The aim here is to find the biaxial strain in the (100) plane at which ZrHfO4 (Pc) has a strain normal to the plane of 0.5 %, give or take 0.1 %, using calculations with PET-OMAD-S in UPET 0.3.1. Any answer has to come from a short list, since runs are available at -1.5, -0.75, +0.75 and +1.5 % and nowhere in between.

A first calculation at −1.5 % comes out at 0.9 %. At this point the value is too high. It is well established that a crystal that is stretched in a plane usually gets thinner across it, so +0.75 % is the sensible next step. It gives −0.5 %. The linear estimate from the two latest runs is about −0.86 %. Running at −0.75 %, the nearest possible setting, gives 0.5 %. Close enough to the target of 0.5 %, that result ends the search.